A band gap of 3.651 eV, within 0.200 eV, is the target of this search among 10 crystals of space group P2_1/m. For each candidate, the band gap is obtained from a separate HSE06 calculation in VASP. The geometries are those obtained from an earlier relaxation with PBEsol. Before the search, the mean atomic mass of each candidate is already available, as shown in the following table.

```
candidate,mean atomic mass (u)
In2BiSb,140.1
ZrTiSe4,75.8
ZrTiO4,33.8
HgSiSe,102.5
KHS,24.1
Si2SnN4,33.0
SrSnO2,59.6
ZrTiS4,44.6
TiMoS3,48.0
ZrHfO4,55.6
```

The choice of candidates is guided by earlier results for crystals of space group P2_1/m, in which a higher mean atomic mass mostly goes with a smaller band gap.

As the first candidate, ZrTiSe4 is calculated, and its band gap comes out as 0.902 eV. A lower mean atomic mass is sought in the next candidate because the last result lies below the target. This leads to Si2SnN4, with 33.0 u, which gives 3.674 eV. The target is met by Si2SnN4, with a value of 3.674 eV. The search required two runs.